# A screen of crystals that contain magnesium for a given volume per atom

Here we have 12 crystals that contain magnesium. We want one whose volume per atom is 12.44 Å³, give or take 0.90 Å³. The runs use SevenNet-0 in SevenNet, one candidate at a time. The known values of the mean atomic mass are these:

| candidate | mean atomic mass (u) |
|---|---|
| GdMgGa (P-62m) | 84 |
| KMg2Zn2AsO3 (Amm2) | 38 |
| Mg3CdSiSnO8 (R3m) | 33 |
| Mg2Zn5O7 (Cm) | 35 |
| MgTe (wurtzite) | 76 |
| Mg3ZnCdO5 (P2/m) | 33 |
| Mg3CdO4 (C2/m) | 31 |
| MgZn2O3 (Imm2) | 34 |
| Mg2ZnCd2Te5 (R3m) | 98 |
| BaMgF4 (R-3m) | 40 |
| Mg2ZnO3 (P-6m2) | 27 |
| MgAl2O4 (R3m) | 20 |

We choose the next candidate with a rule from earlier results. For crystals that contain magnesium, the volume per atom is mostly larger when the mean atomic mass is higher.

We begin with Mg2ZnCd2Te5 and obtain 34.19 Å³. This lies above the target. So we move to a lower mean atomic mass. KMg2Zn2AsO3 has 38 u and gives 18.08 Å³. This is too high. So we pick a crystal with a lower mean atomic mass: MgAl2O4, with 20 u. It gives 9.69 Å³. Linear estimate puts the mean atomic mass at about 26 u, so Mg2ZnO3 (27 u) is next. It gives 11.49 Å³. The straight line through the last two results reaches the target at a mean atomic mass of about 31 u, and Mg3CdO4 (31 u) is closest among those left. It gives 10.68 Å³. The rule of thumb did not work for Mg3CdO4. Its result lies further from the target. The mean atomic mass is only part of the story. We go on. With the value below the target, the search moved to Mg2Zn5O7, a crystal with a higher mean atomic mass (35 u), which gives 12.38 Å³. So this is the crystal we were looking for.